The question is which biaxial strain in the (001) plane brings the maximum zone-centre phonon frequency without LO shift of GaInN2 (P-4m2) to 630.4 cm⁻¹, within 0.9 cm⁻¹. Each run uses r2SCAN+D4 in the unnamed code. Available settings for runs: -0.5, 0, +0.5 and +1 %, and none in between.

Starting at 0 % gives 636.9 cm⁻¹. The value exceeds the target, and the right direction is not yet clear. At +0.5 %, the result is 630.9 cm⁻¹. That is close enough to 630.4 cm⁻¹, within tolerance, so no further run is made.